Search among crystals of three elements for a crystal with a set refractive index at 589 nm

It is to be found which of 12 crystals of three elements reaches a refractive index at 589 nm of 2.169 to within 0.100. For this, PBEsol calculations in VASP 6.6.1 are run on one candidate at a time.

Values of minimum direct gap from earlier calculations are given below for each candidate.

| candidate | structure | minimum direct gap (eV) |
|---|---|---|
| CdSiAs2 | I-42d | 0.6 |
| ZnSnP2 | I-42d | 0.8 |
| RbCdF3 | cubic perovskite | 4.6 |
| AlCuSe2 | P6_3/mmc | 1.1 |
| Sc3GaN4 | P-43m | 1.9 |
| LaInO3 | cubic perovskite | 2.3 |
| MgSiP2 | I-42d | 1.1 |
| Pb3Te2Se | I4/mmm | 0.3 |
| SrGeO3 | cubic perovskite | 1.0 |
| Mg3ZnSe4 | P-43m | 2.1 |
| SrSnO3 | Imma | 1.9 |
| Li3TaO4 | I-43m | 4.4 |

Among crystals of three elements, a larger minimum direct gap has mostly been found together with a lower refractive index at 589 nm in earlier results. The choice of the next candidate is guided by this. A first calculation was made for SrSnO3, giving 2.280. The last result lies above the target, which points to a crystal with a larger minimum direct gap. Mg3ZnSe4, at 2.1 eV, produces 2.711. Contrary to the rule of thumb, Mg3ZnSe4 gave a value further from the target, which shows that the minimum direct gap does not decide the matter alone. The search was then continued. Since the result was too high, LaInO3 was chosen next for its larger minimum direct gap of 2.3 eV. A value of 2.534 was obtained. That is too high, so the next candidate should have a larger minimum direct gap: Li3TaO4, with a minimum direct gap of 4.4 eV. It gives 2.138. The search was completed after four runs: Li3TaO4 gives 2.138, within the tolerance.